This section searches for the biaxial strain in the (001) plane that gives La2Sb (I4/mmm) a density of states near the Fermi level of 1.42 states/eV per atom, with a tolerance of 0.01 states/eV per atom. All runs use PBE, as implemented in VASP. Calculations are available only at -2, -1, 0, +1 and +2 %.

At +1 %, the first run yields 1.39 states/eV per atom. This lies below the target, and the direction is not yet known. The second run, at 0 %, gives 1.37 states/eV per atom.

A straight line through the two latest runs meets the target at roughly +2.5 %. The next run is therefore at +2 %, the nearest available setting, giving 1.42 states/eV per atom. With this result inside the tolerance, the search is complete after three runs.

Below, the runs described in this section are listed in the order of execution.

| strain (%) | DOS within 0.2 eV of the Fermi level (states/eV per atom) |
|---|---|
| 1 | 1.39 |
| 0 | 1.37 |
| 2 | 1.42 |